The question for this part of the work was at what pressure the change in volume per atom of Ba2Hf2Te3Se3 (P-6m2) comes to -9.207 %, within 0.300 %. We answered it with SevenNet-l3i5 calculations in SevenNet. Only the settings 1, 2, 3 and 4 GPa were available for runs, and no values between them have been computed.

Our starting point was 2 GPa, where the calculation gave -5.181 %.
Since the value was above the target and one run alone gave no indication of direction, we tried 1 GPa next and obtained -2.780 %.
Drawing a straight line through the two most recent results puts the target near 3.7 GPa. We therefore chose 4 GPa, which is as close as the settings allow, and found -9.182 %.
Since this is within the tolerance, the search was complete.